## Search over biaxial strain in the (111) plane for a target minimum optical phonon frequency in Cd4Te3Se (P-43m)

Calculations with LDA in VASP 6.6.1 serve to locate the biaxial strain in the (111) plane at which Cd4Te3Se (P-43m) reaches a minimum optical phonon frequency of 35.2 cm⁻¹, within 0.5 cm⁻¹. The available settings were limited to -3, -1.5, 0, +1.5 and +3 %.

The search begins at +1.5 %, with a result of 37.1 cm⁻¹. The result lies above the target. To find out which way to move, the next run is made at -1.5 %, which gives 31.3 cm⁻¹.

From a linear estimate through the last two runs, the target lies near +0.5 %, so the next run is at 0 %, the closest setting available. It gives 35.0 cm⁻¹. Here the target of 35.2 cm⁻¹ is met within the tolerance, after three runs in total.